Selecting from films that contain zirconium by their minimum direct gaps

The search concerns 9 films that contain zirconium, and the goal is a minimum direct gap of 2.5 eV, within 0.1 eV. With PBE in VASP, the candidates are calculated one at a time.

For every candidate the mean nearest-neighbour distance is already known from earlier calculations. The table below collects these values.

```
candidate          crystal structure                    film  mean nearest-neighbour distance (Å)
ZrHfC2(10-10)                   R-3m                   3.8 Å                                2.172
Zr3Ti3Se4O8(001)                   –  8 Å, Se at the surface                                2.074
Zr2Rh2BiSb(11-20)                R3m                   9.0 Å                                2.656
Ce2ZrO6(10-10)                 P-3m1                   6.6 Å                                2.117
ZrHfO4(010)                     Pmmn                   7.2 Å                                2.020
Na4ZrCO6(100)                     C2                   9.3 Å                                1.825
ZrTiO4(100)                  P-42_1m                   7.2 Å                                1.925
ZrO2(010)                          –  8 Å, Zr at the surface                                2.029
Zr2WO6(010)                        –   8 Å, W at the surface                                1.974
```

Previous results for films that contain zirconium indicate that a larger mean nearest-neighbour distance mostly comes with a smaller minimum direct gap. Candidates are chosen with this in mind. For Zr2WO6(010), the first candidate, the calculation gives 1.5 eV. This is too low, so a crystal with a smaller mean nearest-neighbour distance comes next: Na4ZrCO6(100), with 1.825 Å. It gives 3.0 eV. A straight line through the last two results puts the target at a mean nearest-neighbour distance of about 1.875 Å. Of the crystals left, ZrTiO4(100) comes nearest, at 1.925 Å, and gives 2.5 eV. The crystal sought is therefore this one, found within the tolerance of the target after three runs.